Finding the share of Ga replaced by Al that gives Ga3InAs4 (Amm2) a target effective hole mass

We ask at which share of Ga replaced by Al the effective hole mass of Ga3InAs4 (Amm2) reaches 0.14 mₑ, within 0.01 mₑ. We answer this with SCAN calculations in VASP. All structures had been relaxed with r2SCAN before these calculations. Calculations are available only at 16.7, 50, 83.3 and 100 %.

The initial setting is 83.3 %. It yields 0.19 mₑ. This value is too high. One run does not show the direction, so we try 16.7 %. It gives 0.07 mₑ. The last two runs define a straight line. This line meets the target at about 56 %. We use 50 %, the nearest available setting, and obtain 0.15 mₑ. The target, 0.14 mₑ, is thus met within the tolerance. In total the search took three runs.

The full sequence of runs is summarized below.

| share replaced (%) | hole mass (mₑ) |
|---|---|
| 83.3 | 0.19 |
| 16.7 | 0.07 |
| 50 | 0.15 |